Using PET-OMAD-S in UPET 0.3.1, we search for the share of Ba replaced by Cs at which the lattice parameter c of Ba2Ag2BiP (P-6m2) comes to 9.1176 Å, allowing a deviation of 0.0300 Å. The setting must come from the list 0, 5.56, 12.5 and 25 %, as these are the only values at which a run is possible.

At 0 %, the starting point, the calculation yields 9.0352 Å. The search begins at one end of the available settings. The result lies below the target, which points the search inward. The run with 12.5 % follows and gives 9.2559 Å. A straight line through the two latest runs meets the target near 4.7 %. The closest setting on offer is 5.56 %. It returns 9.1299 Å. The result is close enough to the target of 9.1176 Å, so no further run is needed.